# Which share of Ag replaced by Na gives AgF (rock salt) the wanted lattice parameter a

For AgF (rock salt), we vary the share of Ag replaced by Na and calculate the lattice parameter a with PET-MAD-S 1.6 in UPET until it meets 4.74 Å, within 0.02 Å. The search is limited to the settings 0, 25, 50, 75 and 100 %.

We start at 25 % and obtain 4.89 Å.
Too high, and with only one run the right direction is unclear, so we probe 75 %, which returns 4.74 Å.
This value falls within the tolerance, and the search concludes.